Using the unnamed code with LDA, we search for the thickness of a film with (100) faces that brings the density of states near the Fermi level of WMoSi4 (Cmmm) to 0.45 states/eV per atom within 0.01 states/eV per atom. Calculations are available only at 4.5, 6.7, 9 and 11.2 Å.

The first run, at 11.2 Å, gives 0.42 states/eV per atom.

The opening run at an extreme setting came out too low, which leaves settings on one side only. At 9 Å, the value is 0.45 states/eV per atom.

With this result within tolerance, the search for 0.45 states/eV per atom ends.